### The thickness of a film with (010) faces at which Zn2SeS (Cm) attains a given band gap

Calculations with PBEsol in Quantum ESPRESSO serve to find the thickness of a film with (010) faces at which the band gap of Zn2SeS (Cm) equals 2.193 eV within 0.040 eV. Runs could be performed at 3.9, 5.8, 7.8 and 9.7 Å and at no other settings.

The initial run at 7.8 Å yields 2.355 eV. With the value too high and only one run so far, a second run at 5.8 Å is needed. It yields 2.481 eV. The last step went the wrong way, so the next run is at 9.7 Å, on the other side. It gives 2.212 eV. The result meets the target of 2.193 eV within the tolerance, so the search stops here.